Tuning BaAu2 (P6/mmm) to a set strain normal to the plane through the biaxial strain in the (10-10) plane

Question: at which biaxial strain in the (10-10) plane does the strain normal to the plane of BaAu2 (P6/mmm) reach -1.0 %, within 0.1 %? Calculations with optB88-vdW in VASP 6.6.1 answer it. Runs are available only at -1, -0.5, +0.5 and +1 %.

The search starts at +0.5 %. The result is -0.5 %.

Current value: too high. It is known that a crystal that is stretched in a plane usually gets thinner across it. That points to +1 %, which gives -1.0 %. -1.0 % at +1 % is close enough to -1.0 %. The search ends after two runs.